We have been determining, by calculation with r2SCAN+D3(BJ) in the unnamed code, which pressure gives H11C16N3 (P-1) a minimum direct gap of 1.747 eV to within 0.020 eV. The calculations could only be carried out at 0, 1, 2 and 3 GPa, so the answer has to be read from these settings.

At 0 GPa, the first calculation returned 1.988 eV. After the first run, made at an extreme of the range, came out too high, the direction of the search was fixed, and the following run at 2 GPa produced 1.759 eV. Since this is within the tolerance, the search was complete.